# Share of Sc replaced by In and the bulk modulus of Sc3AlN4 (Pmmm)

We seek the share of Sc replaced by In for which the calculated bulk modulus of Sc3AlN4 (Pmmm) equals 195 GPa within 2 GPa. All runs use PBE in VASP. Runs can be carried out at 0, 33.3, 66.7 and 100 %, and at no other setting.

At 100 %, the starting point, the result is 176 GPa. Since the first run sat at the end of the available range and fell short of the target, the remaining candidates all lie on one side. 66.7 % is taken next and yields 187 GPa.

From a linear estimate based on the last two runs, the target should be reached at roughly 42 %. The nearest available setting is 33.3 %, so the next run is made there. It gives 194 GPa. The target is reached within the tolerance after three runs, and the search ends here.